The mean nearest-neighbour distance of SrO (rock salt) should reach 3.11 Å, within 0.03 Å. The share of O replaced by Se needed for this is found by PET-OMAD-S calculations in UPET. Only the settings 0, 25, 50, 75 and 100 % are accessible to the calculations.

We start at 25 % and obtain 2.75 Å. Too low, and the direction is not yet known. A probe at 50 % gives 2.89 Å.

A linear estimate from the last two runs gives about 89 %. The closest setting available is 100 %, which yields 3.10 Å. The result is within tolerance, which ends the search after three runs.

All runs described above, in the order performed:

| share replaced (%) | mean nearest-neighbour distance (Å) |
|---|---|
| 25 | 2.75 |
| 50 | 2.89 |
| 100 | 3.10 |